**Searching crystals that contain tantalum for a target mean nearest-neighbour distance**

We look for a mean nearest-neighbour distance of 2.27 Å, within 0.03 Å, among 16 crystals that contain tantalum. One crystal is calculated at a time. The method is PBEsol, and the program is VASP.

Below is the mean atomic mass of each candidate, known before the search.

```
candidate      structure  mean atomic mass (u)
Ta3NbAs2P2            Cm                105.94
Ta2S5               Pmmn                 74.60
TiTaMo2             Pmmm                105.18
Ta6O                C2/m                157.39
TaVB2               Amm2                 63.38
TaW2Mo2             C2/m                148.11
Ti2TaIrO8           Pmmm                 49.74
TaSbO5              Amm2                 54.67
Pr2TaSbTe2         P-4m2                139.96
Zr2TaGeO8          P-4m2                 47.00
ZrTiTaN3            P3m1                 60.34
Li4TaNbVBiO12         R3                 37.68
Mg4Ta2S9           P-3c1                 49.84
SrTaNO2             Pmm2                 62.91
TaSN                C2/m                 75.67
Li2TaNbO6         P4/mmm                 38.37
```

Among crystals that contain tantalum, a higher mean atomic mass usually goes with a larger mean nearest-neighbour distance. The search uses this to pick the next candidate.

1. First, ZrTiTaN3 is calculated. It gives 2.17 Å.
2. This is too low. So a crystal with a higher mean atomic mass is next: Ta2S5, with 74.60 u. It gives 2.26 Å.

The search is complete after two runs. This crystal meets the target.